Searching crystals of space group Cm that contain sulfur for a target band gap

In this example we search 10 crystals of space group Cm that contain sulfur for a band gap of 1.46 eV, allowing 0.10 eV, and we calculate the band gap of one candidate at a time with SCAN in VASP. Before these calculations were made, the crystal structures had been relaxed with a different method, PBE.

We already know the mean atomic mass of all the candidates, and it is given in the following table.

| candidate | mean atomic mass (u) |
|---|---|
| ZnPb4Te3S2 | 134.1 |
| Si4SN4O | 21.6 |
| Si2Ge2SN4O | 30.6 |
| Zr4SN4O | 46.9 |
| Mg2Hg3Te4S | 119.3 |
| Ti4SN4O | 29.6 |
| Hf4SN4O | 81.8 |
| Mg2Cd3Te4S | 92.8 |
| Ge4SN4O | 39.5 |
| SiGeSN2 | 32.2 |

Since earlier results for crystals of space group Cm that contain sulfur mostly pair a higher mean atomic mass with a smaller band gap, we can use the mean atomic mass to steer the search among these candidates.

The search opens with SiGeSN2, whose calculated band gap is 3.29 eV. As the last result is too high, we pick Mg2Cd3Te4S, whose mean atomic mass of 92.8 u is higher, and find 1.47 eV. The result lies close enough to the target of 1.46 eV, and this crystal is therefore the one sought.